## Screening crystals that contain silicon by volume per atom

Which of 11 crystals that contain silicon has a volume per atom of 23.4 Å³, within 0.6 Å³? I calculated the volume per atom for one candidate at a time, using PBE in VASP 6.6.1. The mean atomic mass of each candidate is already known and is listed below.

```
candidate  structure  mean atomic mass (u)
Si3F4          F-43m                  22.9
SiGe          P4_322                  50.4
TiSi5         P6/mmm                  31.4
SiC            Pm-3n                  20.0
HfSiO4         I-42m                  45.1
SiBi       rock salt                 118.5
TaSi2          P-6m2                  79.0
Si2Te4S          P-1                  85.5
Y2SiF2        P6/mmm                  48.8
Si4S           Im-3m                  28.9
SiGe3Sn2      P6/mmm                  80.6
```

In earlier results for crystals that contain silicon, the volume per atom was mostly larger where the mean atomic mass was higher. I took this as the guide for the search.

The first candidate is HfSiO4, with a volume per atom of 10.7 Å³.

Below the target. SiBi has a higher mean atomic mass, 118.5 u, and gives 25.2 Å³.

The value is too high, so a lower mean atomic mass is needed. SiGe3Sn2, at 80.6 u, gives 23.7 Å³.

This crystal is the one being sought, so the search ends after three runs.